Target: a maximum zone-centre phonon frequency without LO shift of 594 cm⁻¹ (tolerance 1 cm⁻¹) for SnPbO3 (Amm2), adjusted through the biaxial strain in the (010) plane. Method: PBE, GPAW. Within this data set, the setting takes the values 0, +0.75, +1.5 and +2.25 % only.

The first run, at 0 %, gives 607 cm⁻¹.

A value that is too high at the very end of the range leaves only the settings on one side to be tried, and the search accordingly moved to +0.75 %, where the result was 595 cm⁻¹.

The result agrees with the target of 594 cm⁻¹ within the tolerance, so no further runs were made.